Films that contain germanium screened for a target ionisation energy

Target: ionisation energy of 8.19 eV, within 0.09 eV, among 16 films that contain germanium. Method PBEsol, program Quantum ESPRESSO, one candidate per run. From earlier calculations, the band gap is available for every candidate. These values are tabulated below.

\begin{tabular}{lrrr}
\hline
candidate & crystal structure & film & band gap (eV) \\
\hline
SiGe2Sn3(11-20) & P3m1 & 6.4 Å, H-capped & 1.0 \\
SiGe3(010) & Imm2 & 13.1 Å, H-capped & 0.4 \\
Si4GeSn(010) & Imm2 & 6.0 Å, H-capped & 1.0 \\
Ag2GeS3(100) & Cmc2\_1 & 11.7 Å & 1.1 \\
Ge3Sn(11-20) & R3m & 4.2 Å, H-capped & 1.6 \\
SnGeSiC(11-20) & P3m1 & 7.4 Å & 0.3 \\
SiGeO4(001) & P2\_1/c & 4.7 Å & 4.3 \\
Li2CdGe2Sn(11-20) & R3m & 4.5 Å & 0.2 \\
Ge4SnTe4S(11-20) & R3m & 6.3 Å & 0.4 \\
SiGeN2O(010) & Cm & 7.5 Å & 1.7 \\
Mg2Ge3O8(100) & C2/m & 4.9 Å & 3.2 \\
GeTe(11-20) & R3m & 12.5 Å & 0.5 \\
Si3Ge2Sn(100) & Imm2 & 6.0 Å, H-capped & 1.0 \\
GeSn(10-10) & wurtzite & 7.5 Å, H-capped & 0.8 \\
PtGeO3(010) & Cc & 5.9 Å & 0.4 \\
SiGe7(001) & C2/m & 8.0 Å, H-capped & 1.1 \\
\hline
\end{tabular}

Earlier results for films that contain germanium show that those with a larger band gap mostly have a higher ionisation energy. This trend, which holds for films that contain germanium, was used to guide the choice. SiGe2Sn3(11-20) is calculated first: 4.70 eV. To raise the value, SiGeO4(001) is calculated (band gap 4.3 eV, larger): 8.22 eV. With this result the search ends, since this crystal is the one being looked for.